Locating a chosen band gap among crystals of two elements

This section searches 10 crystals of two elements for a crystal with a band gap of 4.08 eV, to within 0.20 eV. Each candidate in turn is calculated in PySCF with PBEsol+D3(BJ). Relaxation of the crystal structures had been carried out with r2SCAN before the present calculations. Already available for all candidates is the mean atomic mass, listed in the following table.

```
candidate    structure  mean atomic mass (u)
NaBr         rock salt                    51
NaI          rock salt                    75
CdCl2           rutile                    61
Al2Te5            I4/m                    99
KBr          rock salt                    60
CdCl2             Pnnm                    61
NaCl         rock salt                    29
InP        zinc blende                    73
SiC        zinc blende                    20
NaF          rock salt                    21
```

In the search that follows, one guide is the trend seen earlier for crystals of two elements: where the mean atomic mass is higher, the band gap is mostly smaller.

Calculated first, CdCl2 (rutile) has a band gap of 2.14 eV.

The result lies below the target. The next candidate therefore has a lower mean atomic mass, namely NaCl at 29 u, and gives 4.97 eV.

Being too high, the value points to a higher mean atomic mass. Accordingly, NaBr (51 u) is calculated next, giving 4.03 eV.

This crystal is the one sought, and the search ends after three runs.